The task: find the biaxial strain in the (001) plane at which the band gap of K2TaNbO6 (P4mm) comes to 3.45 eV, within 0.01 eV. The runs use HSE06@PBE in GPAW. The geometry was not relaxed here. That step used PBE beforehand. The choice of settings is fixed. Calculations can be done at -2, -1, 0, +1 and +2 %, and at no other values.

The first run, at 0 %, gives 3.47 eV.

Above target. To learn which way to move, a second run is made at +1 %. It gives 3.41 eV. No setting meets the tolerance. The target of 3.45 eV lies between the results for 0 % and +1 %, which are neighbours. Neither is close enough. The closest is 0 %, with 3.47 eV. A straight line between the two results reaches the target at about +0.3 %.